# Tuning the ionisation energy of WMoTe4 (single layer) through the biaxial strain in its plane

The aim is to find the biaxial strain in its plane at which WMoTe4 (single layer) has an ionisation energy of 4.90 eV, to within 0.01 eV. Each run uses PBEsol in GPAW. Results can be obtained at -1.2, 0, +1.2 and +2.4 %, but not at intermediate settings.

A first calculation at 0 % yields 4.86 eV. Since the value is too low and one run cannot indicate the direction, -1.2 % is tried next and gives 4.81 eV. A linear estimate from the last two results puts the target near +1.0 %. The closest setting available, +1.2 %, gives 4.90 eV. This is within the tolerance, and the search ends.